This report tracks a search for the pressure that brings the lattice parameter c of BaAl4 (I4/mmm) to 11.158 Å within 0.010 Å, using PBEsol in VASP. Calculations can be run at 0, 2, 4 and 6 GPa and at no other settings.

Run 1 at 0 GPa gives 11.246 Å. The value so far is too high. Since pressure usually shortens the lattice parameters, the next run used 2 GPa, which gave 11.156 Å. That lies within tolerance of the target of 11.158 Å. The search ends after two runs.